Search among crystals of space group P4/mmm for a given linear thermal expansion coefficient at 300 K

Target: a linear thermal expansion coefficient at 300 K of 11.14 ×10⁻⁶/K, within 0.70 ×10⁻⁶/K, among 13 crystals of space group P4/mmm. Candidates are run one by one with PET-OMAD-S in UPET.

Known Debye temperature of the candidates, from earlier calculations, is listed below.

```
candidate  elastic Debye temperature (K)
Ti2RuMo                           356.04
KCu4S3                            248.24
CoRuSi2                           522.77
TaNbC2                            530.97
Ba2TeS                            200.54
Sr2TeS                            255.73
NbAlIr2                           387.03
Ti2AlRu                           386.14
AgPd                              274.62
ZrAl                              397.58
ZrTiC2                            724.45
BaSrCl4                           200.14
Ca2TeS                            316.48
```

Guide for crystals of space group P4/mmm, from earlier results: a higher Debye temperature mostly comes with a smaller linear thermal expansion coefficient at 300 K.

For KCu4S3, the first candidate, the result is 28.20 ×10⁻⁶/K.

Too high. Next comes TaNbC2, with a higher Debye temperature of 530.97 K, giving 6.86 ×10⁻⁶/K.

A linear estimate gives a Debye temperature of about 474.27 K. The closest remaining candidate is CoRuSi2, at 522.77 K, with 11.72 ×10⁻⁶/K.

This crystal is the one looked for, found after three runs.